Matching a wanted minimum optical phonon frequency across crystals of space group I-4

Which of 11 crystals of space group I-4 has a minimum optical phonon frequency of 133.48 cm⁻¹ within 5.00 cm⁻¹? Minimum optical phonon frequency is calculated one candidate at a time with PBEsol in VASP. Below are the volumes per atom of all candidates, as calculated earlier.

```
candidate,volume per atom (Å³)
BNO4,8.06
GaNO4,11.07
Al4GaAs5,22.88
Ga4InSb4P,27.61
AlNO4,10.91
AlPO4,15.77
LiCdPS4,22.94
Li2AlGaSe4,22.99
LiGaHg2Te4,31.60
ZrSnS4,27.86
ZnIn2Te4,32.76
```

For crystals of space group I-4, earlier results link a larger volume per atom mostly to a lower minimum optical phonon frequency. The choice of candidates follows this. Starting with Al4GaAs5: minimum optical phonon frequency 97.76 cm⁻¹. Since the result falls short, the next pick has a smaller volume per atom: AlPO4 at 15.77 Å³, yielding 112.83 cm⁻¹. Below the target, so a smaller volume per atom is tried next. GaNO4, at 11.07 Å³, gives 159.63 cm⁻¹. After three runs, the search stops without a result. Its rule and the values found so far call for a volume per atom between 11.07 Å³ and 15.77 Å³, and no candidate left to try lies in that range. The closest value, 112.83 cm⁻¹, belongs to AlPO4.